Among 11 crystals that contain antimony, one with a density of states at the Fermi level of 0.151 states/eV per atom, within 0.020 states/eV per atom, is sought. Candidates are calculated one at a time with PBEsol in the unnamed plane-wave code.

For each candidate, the mean nearest-neighbour distance from earlier calculations is as follows.

| candidate | structure | mean nearest-neighbour distance (Å) |
|---|---|---|
| CoSb6S2 | P-62m | 2.82 |
| CrSbO3 | P4mm | 1.97 |
| VPb2SbO6 | P4/mmm | 2.13 |
| CoSb6Te2 | P-62m | 2.89 |
| Al3Sb | I4/mmm | 2.93 |
| Sr2Mn2ZnSb3 | I4mm | 2.86 |
| CoSb6Se2 | P-62m | 2.85 |
| BSbAsP | R3m | 2.14 |
| Ag2Sb2Te3S3 | Cm | 2.55 |
| Ga2SbP | R-3m | 2.62 |
| In2SbP | R-3m | 2.81 |

In earlier results for crystals that contain antimony, the density of states at the Fermi level is mostly higher where the mean nearest-neighbour distance is larger. Candidates are chosen accordingly.

For Ga2SbP, the first candidate, the density of states at the Fermi level is 0.428 states/eV per atom. This is too high, so a crystal with a smaller mean nearest-neighbour distance comes next: BSbAsP, with 2.14 Å. It gives 0.195 states/eV per atom. A straight line through the last two results puts the target at a mean nearest-neighbour distance of about 2.05 Å. Of those left, CrSbO3 comes nearest (1.97 Å) and gives 0.157 states/eV per atom. The value falls inside the tolerance, so the search stops with this crystal.